**Finding the biaxial strain in the (001) plane that gives CsPbCl3 (cubic perovskite) the minimum direct gap we want**

Our goal here is a minimum direct gap of 2.533 eV for CsPbCl3 (cubic perovskite), within 0.020 eV. We vary the biaxial strain in the (001) plane and calculate each setting with HSE06@PBE in GPAW. We don't relax the structures in these runs. That step uses PBE, a different method, and happens first. The settings we can actually compute are -1.6, -0.8, 0, +0.8 and +1.6 %, and that is the full list.

Our first try is at 0 %, and it comes out at 2.784 eV. We need a lower value but can't tell the direction from one run, so we check +0.8 %. It gives 2.819 eV. The last step takes us further off, so we switch sides and run -0.8 %. It gives 2.670 eV. If we draw a straight line through the last two points, it reaches the target near -2.27 %. We run the closest available setting, -1.6 %, and get 2.547 eV. That falls inside the tolerance around the target, and we are done after four runs.